From 12 crystals that contain gallium, find one with a basal-plane lattice thermal conductivity at 300 K of 85.98 W/(m K), to within 2.00 W/(m K). Candidates are calculated singly with PBEsol in VASP 6.6.1. From earlier calculations, the candidates have the Debye temperatures shown in the table.

| candidate | structure | elastic Debye temperature (K) |
|---|---|---|
| Al2GaIn2P5 | R3m | 384.2 |
| AlGa2In2Sb5 | R3m | 224.6 |
| AlGaSbAs | R3m | 294.3 |
| GaB2SbAs2 | I-4m2 | 452.1 |
| AlGa2Sb3 | I-4m2 | 263.2 |
| Ga2HgS4 | I-4 | 252.0 |
| Al2Ga3InN6 | P-4m2 | 611.5 |
| GaAlAs2 | P3m1 | 348.6 |
| GaInP2 | P3m1 | 346.0 |
| AlGaIn2Sb4 | R3m | 221.2 |
| Ga3SbAsP | P3m1 | 310.9 |
| AlGa2In2As5 | I-4m2 | 293.3 |

Among crystals that contain gallium, a higher Debye temperature has mostly gone with a higher basal-plane lattice thermal conductivity at 300 K in earlier results, so the search uses this as a guide.

1. The first candidate is Ga2HgS4, with a basal-plane lattice thermal conductivity at 300 K of 3.03 W/(m K).
2. Below the target: a higher Debye temperature is needed, and Al2Ga3InN6, at 611.5 K, gives 85.03 W/(m K).

That matches the target of 85.98 W/(m K), and the search stops after two runs.